This part of the data set records a search for the pressure that brings the density of Zn3AlPt3Sn (Amm2) to 12.29 g/cm³, to within 0.05 g/cm³, using calculations with PBE in VASP 6.6.1. Because runs are possible only at 0, 3, 6 and 12 GPa, any setting outside this list lies beyond what the data set can address.

Starting at 0 GPa, the value obtained is 12.04 g/cm³. The value so far was too low, and since pressure raises the density, the search moved to 3 GPa, which gave 12.30 g/cm³. As this lies within the tolerance of the target, the search ended at this point.